Aim: find the share of Nb replaced by W at which the density of NbC (rock salt) reaches 7.34 g/cm³, within 0.40 g/cm³. Calculations with RPBE in VASP answer this. The choice of setting is limited to 0, 37.5, 50, 87.5 and 100 %.

At 37.5 %, the first run gives 10.33 g/cm³. Above the target. One point gives no direction. Second run at 0 %: 7.52 g/cm³. This lies within the tolerance. The search is complete after two runs.